Which of 11 crystals that contain phosphorus has a Young's modulus of 89.60 GPa, within 1.00 GPa? We calculate the Young's modulus one candidate at a time with PET-OMat-S+D3(BJ) in UPET.

The table lists the volume per atom for each candidate, taken from earlier calculations.

| candidate | volume per atom (Å³) |
|---|---|
| Al2In2SbAsP2 (Pm) | 25.52 |
| Ga4InAs4P (I-4) | 23.34 |
| AlInAsP (P3m1) | 24.08 |
| In7Sb3As3P (P1) | 30.71 |
| Al2InAs2P (I-4m2) | 23.56 |
| Al2GaP3 (P3m1) | 20.23 |
| Al3Ga2InP6 (Pm) | 21.01 |
| AlGaInP3 (Cm) | 21.87 |
| MgCdGe2P4 (I-4) | 21.96 |
| In2BAs2P (I-4m2) | 22.02 |
| Al5AsP4 (I-4) | 20.72 |

Earlier results for crystals that contain phosphorus show that those with a larger volume per atom mostly have a lower Young's modulus. This guides the choice of candidates. First, Al2In2SbAsP2: the result is 78.19 GPa. The value is short of the target, so we pick Ga4InAs4P, whose volume per atom is smaller at 23.34 Å³. The calculation gives 92.90 GPa. A linear estimate from the last two results gives a volume per atom of about 23.83 Å³. The closest remaining candidate is AlInAsP, at 24.08 Å³, which yields 82.64 GPa. A straight line through the last two results puts the target at a volume per atom of about 23.58 Å³. Of the remaining candidates, Al2InAs2P comes nearest (23.56 Å³), and it gives 89.16 GPa. The result is close enough to 89.60 GPa, and this crystal completes the search.